Biaxial strain in the (001) plane as a control on the density of AgMo7 (C2/m)

The aim is to find the biaxial strain in the (001) plane at which AgMo7 (C2/m) attains a density of 10.244 g/cm³, to within 0.020 g/cm³. Calculations with PBEsol in GPAW provide the answer. Only the settings -1, 0, +1 and +2 % enter the calculations, so the answer must come from among them.

The search starts at +1 %, where the result is 10.353 g/cm³. The value so far is too high. Since stretching a crystal usually lowers its density, the search moves to +2 %, which gives 10.241 g/cm³. This meets the target of 10.244 g/cm³ within the tolerance, so no further runs are needed. Interpolation between the runs puts exactly 10.244 g/cm³ at about +1.97 %.